Finding the strain along [1-100] under uniaxial stress that gives Te (P3_221) a target volume per atom

We look for the strain along [1-100] under uniaxial stress at which Te (P3_221) has a volume per atom of 32.14 Å³, within 0.02 Å³, and run PBEsol calculations in VASP 6.6.1 to find it. For this question, the data set offers runs at -1.6, -0.8, 0, +0.8 and +1.6 % and nowhere else.

At 0 %, the first calculation yields 32.02 Å³.

The current value is too low, and stretching a crystal usually gives it more volume. The search therefore continues with +0.8 %, where it finds 32.14 Å³. With this result inside the tolerance, the search is complete.